I looked for the pressure at which the volume per atom of ZnCdTe2 (P-4m2) reaches 30.804 Å³, within 0.100 Å³, by calculating it with PBEsol in SIESTA 5.4.2. Only 0, 1.5, 3 and 4.5 GPa can be used as settings.

Starting at 0 GPa, I obtain 31.760 Å³. I found the value to be too high. As pressure lowers the volume per atom, the next setting to try was 1.5 GPa, and it gave 30.735 Å³. This is within the tolerance of the target, so I stopped the search here.